Goal: among 13 elemental crystals, find one with a transverse speed of sound of 3.03 km/s, within 0.08 km/s. Transverse speed of sound is calculated one candidate at a time with rev-vdW-DF2 in CP2K. Volume per atom of the candidates, from earlier calculations:

```
candidate  structure  volume per atom (Å³)
Al               fcc                16.578
Ti            P6/mmm                16.788
Pd               fcc                15.149
Sr               hcp                55.367
C            diamond                 5.717
Re               fcc                14.786
Pt               fcc                15.472
Ge           diamond                24.089
Ag               fcc                17.485
Hf               fcc                22.190
Sr              C2/m                55.110
Ta               bcc                17.983
Nb               bcc                18.022
```

The choice follows a trend seen before in elemental crystals. A larger volume per atom there mostly means a lower transverse speed of sound.

Pd is run first and gives 2.06 km/s. The result is below target, so C, with a smaller volume per atom of 5.717 Å³, is next. It gives 12.19 km/s. The last two points, joined by a straight line, reach the target at volume per atom ≈ 14.246 Å³. Next Re (14.786 Å³): 3.02 km/s. Match found after three runs: this is the crystal that was sought.